## Crystals of space group P4/mmm: identification of a crystal with a specified longitudinal speed of sound

Target: longitudinal speed of sound of 3.780 km/s, within 0.200 km/s, among 11 crystals of space group P4/mmm. Method PET-OMat-S, program UPET 0.3.1, one candidate per run. Known mean atomic masses of the candidates:

```
candidate,mean atomic mass (u)
GeSnTeSe,99.5
TiAl5Rh,40.8
LuPtSn2,151.9
AlInPt5,159.6
Al4CuRh5,68.6
ZrCrCN,42.3
TiAlCN,25.2
MnAlCo2,49.9
Sr2CaAsBr3,75.7
BaSrZr2O6,50.3
TiMnCo4Sn2,72.0
```

Among crystals of space group P4/mmm, earlier results indicate that a higher mean atomic mass mostly goes with a lower longitudinal speed of sound. The choice of candidates was guided by this.

1. The first candidate is MnAlCo2. Its longitudinal speed of sound comes out as 6.602 km/s.
2. Above target, hence a candidate with a higher mean atomic mass: GeSnTeSe (mean atomic mass 99.5 u) gives 3.646 km/s.

With this result the search ends, since this crystal is the one being looked for.